This section traces a search for the pressure at which the lattice parameter b of Si3Ge2 (Cm) equals 3.880 Å, within 0.002 Å, based on Tersoff calculations performed in LAMMPS 22 Jul 2025. Calculations are available only at the following settings: 0, 1, 2 and 3 GPa.

A first calculation at 0 GPa gives a value of 3.907 Å. The current value is too high, and the physics offers a clear guide here: pressure usually shortens the lattice parameters. Following this, the search turns to 2 GPa, where the value is 3.879 Å. With the result now inside the tolerance, the search ends. It required two runs in all. An interpolation between the runs places the exact value of 3.880 Å near 1.93 GPa.